Band gap of CsCl (CsCl type) tuned by thickness of a film with (110) faces

The question was at which thickness of a film with (110) faces the band gap of CsCl (CsCl type) came to 4.47 eV, within 0.01 eV. This was answered by PBEsol calculations in Quantum ESPRESSO 7.5. Runs were possible only at 5.7, 11.5, 17.2 and 23 Å.

First run at 17.2 Å: 4.54 eV.
Since the value was too high and one run gave no direction, the next run was placed at 11.5 Å. Result: 4.50 eV.
Right direction, too short a step. Continued to 5.7 Å: 4.47 eV.
The result lay within the tolerance, so the search stopped there.